The goal is a lattice parameter a of 12.7748 Å, within 0.0500 Å, for HfSeS (C2/m), and the setting we vary is the pressure. All runs use PET-MAD-S 1.6+D3(BJ) in UPET. Runs are only possible at the following settings: 0, 1.5, 3, 4.5 and 6 GPa.

A first run at 0 GPa comes out at 13.7148 Å. Our current value is too high. Physics points the way here: pressure usually shortens the lattice parameters. Following that, we moved to 3 GPa and obtained 13.0789 Å.

A linear estimate based on the last two runs suggests about 4.4 GPa, so the next run is at 4.5 GPa, which comes out at 12.9182 Å. The linear estimate from the last two runs is about 5.8 GPa. The closest setting we can use is 6 GPa, which yields 12.7899 Å. The result is within the tolerance, which completes the search after four runs.